Locating a target effective electron mass among crystals of space group Cm

Which of 11 crystals of space group Cm has an effective electron mass of 2.189 mₑ, within 0.040 mₑ? We answer this by calculating candidates one by one with LDA in VASP. Earlier calculations give the band gap for every candidate, as listed in the following table.

```
candidate	band gap (eV)
AlGa4As5	0.7
ScAlN2	1.2
ZrSiN2O	2.7
Y3Ga2In3N8	1.1
Y3AlGaIn3N8	1.2
Cs2Hg2Sb2Se3S3	0.9
Sc4ZrHfSi2O14	4.6
GaInCd3SnO8	0.4
GaInS3	0.9
Mg2ZnCd3O6	0.6
Zn4TeSe3	0.8
```

Earlier results help here. Among crystals of space group Cm, those whose band gap is larger mostly have an effective electron mass that is larger, and this guides the choice. Starting with Mg2ZnCd3O6, we obtain 0.157 mₑ. Being below the target, this points to a larger band gap, so we try Sc4ZrHfSi2O14 at 4.6 eV. It yields 2.198 mₑ. With 2.198 mₑ, Sc4ZrHfSi2O14 reaches the target of 2.189 mₑ, and we stop after two runs.